### Strain along [001] under uniaxial stress needed for a chosen mean nearest-neighbour distance in NbFePb2O6 (P4/mmm)

I want the strain along [001] under uniaxial stress at which the mean nearest-neighbour distance of NbFePb2O6 (P4/mmm) reaches 2.1452 Å, within 0.0005 Å. I calculate it with SevenNet-0 in SevenNet 0.13.0. I can only run the calculation at -2, -1, 0, +1 and +2 %.

First run, at +2 %: 2.1542 Å.

I need to correct a value that is too high. Given that stretching a crystal usually moves its atoms apart, the setting to try is +1 %. It yields 2.1536 Å.

The last step went the right way, only not far enough. At 0 % the result is 2.1513 Å.

A straight line through the last two runs reaches the target at about -2.7 %. The nearest setting available is -2 %, which gives 2.1450 Å.

This is close enough to 2.1452 Å. The search ends after four runs.